## Setting the minimum direct gap of HgI (I4/mmm) by adjusting the pressure

To find the pressure at which the minimum direct gap of HgI (I4/mmm) comes to 1.96 eV (within 0.01 eV), I ran PBEsol+D3(BJ) calculations in GPAW. All calculations start from structures already relaxed with HSE06+D3. Runs were only possible at 0, 0.5, 1 and 2 GPa, so the answer is limited to those points.

A first run at 0 GPa yields 2.05 eV. With the first run at the end of the range already too high, the search could only move one way. Running 0.5 GPa gave 1.96 eV. Close enough: the result is within tolerance, and two runs were needed in total.